Goal: among 9 crystals that contain tantalum, find one with a formation energy of 0.209 eV/atom (tolerance 0.040 eV/atom). Each candidate is calculated separately in MACE 0.3.16 at the MACE-MPA-0 level.

Known mean nearest-neighbour distance values for the candidates, from earlier calculations:

| candidate | mean nearest-neighbour distance (Å) |
|---|---|
| LiTaSe3 (R3c) | 2.52 |
| ZrTa3Nb2N3 (Cm) | 2.17 |
| Mg7Ta (Fm-3m) | 3.10 |
| Ta2Nb4C3N3 (Pm) | 2.24 |
| TaNb2Sb (Ama2) | 2.73 |
| TaNb4VC2N4 (Cm) | 2.21 |
| ZrTaZnPt (P4mm) | 2.80 |
| Ta3Nb3Pb2 (Pmm2) | 2.74 |
| Ta3Nb2VN3 (Cm) | 2.11 |

Guide for the choice: in earlier results for crystals that contain tantalum, mean nearest-neighbour distance and formation energy mostly rise together.

First candidate: TaNb4VC2N4, with a formation energy of -0.738 eV/atom. To bring the value up, Mg7Ta is chosen (mean nearest-neighbour distance 3.10 Å, larger). Result: 0.204 eV/atom. It meets the target of 0.209 eV/atom. This is the crystal sought.